**Screening crystals that contain phosphorus by density**

The task: find, among 12 crystals that contain phosphorus, a crystal whose density equals 5.6 g/cm³ to within 0.2 g/cm³. LDA calculations in SIESTA 5.4.2 handle one candidate at a time.

For each candidate, the mean atomic mass is already known:

| candidate | mean atomic mass (u) |
|---|---|
| AlGa3P2N2 (Cm) | 40.8 |
| AuB3P3 (Pm) | 46.0 |
| AlGaInP3 (Imm2) | 50.7 |
| SiPbP2 (I-42d) | 74.3 |
| AlInAsP (P3m1) | 61.9 |
| Mg2SnPI3 (P4/mmm) | 82.7 |
| TaNb3P4 (C2) | 72.9 |
| AlIn4Sb3P2 (Imm2) | 91.3 |
| Cu3PS4 (I-42m) | 43.7 |
| B4PN3 (Cm) | 14.5 |
| NbSbP2I2 (P-6m2) | 88.4 |
| InAg5PO6 (P312) | 60.1 |

Earlier results for crystals that contain phosphorus show that those with a higher mean atomic mass mostly have a higher density. We use this to guide the choice.

First we compute AlGaInP3 and find a density of 3.9 g/cm³.

The value lies below the target, so the next candidate has a higher mean atomic mass: SiPbP2 at 74.3 u, giving 5.7 g/cm³.

The result satisfies the target 5.6 g/cm³, so the search ends here. It takes two runs.